The ionisation energy of 10 films with (010) faces that contain oxygen is calculated one by one with r2SCAN in VASP 6.6.1 until one comes within 0.200 eV of 6.310 eV. All structures used here had first been relaxed with PBEsol. The following table lists the band gap of each candidate, taken from earlier calculations.

| candidate | crystal structure | film | band gap (eV) |
|---|---|---|---|
| GeSnO4(010) | P2_1/c | 9.8 Å | 1.7 |
| HfO2(010) | – | 8 Å, Hf at the surface | 2.3 |
| TaNbO5(010) | P2_1/m | 9.6 Å | 2.5 |
| Cd2SnO4(010) | Pbam | 14.9 Å | 1.0 |
| PtGeO3(010) | Cc | 5.9 Å | 0.7 |
| NaLiAl2O4(010) | C2/m | 7.1 Å | 3.8 |
| TiO2(010) | Pbca | 13.8 Å | 2.7 |
| AlHO2(010) | Pnma | 4.3 Å | 4.6 |
| NbNO(010) | P2_1/c | 7.5 Å | 1.1 |
| SnSiO4(010) | Pc | 10.7 Å | 3.3 |

The search is guided by earlier results for films with (010) faces that contain oxygen, in which those with a larger band gap mostly also have a higher ionisation energy.

The first candidate is SnSiO4(010), and its ionisation energy comes out as 8.347 eV. The result is too high. Turning to a smaller band gap, the next candidate is GeSnO4(010) (1.7 eV), which gives 8.045 eV. This is above the target, and PtGeO3(010) is chosen next for its smaller band gap of 0.7 eV. It yields 6.151 eV. This matches the target of 6.310 eV, so the search stops with this crystal.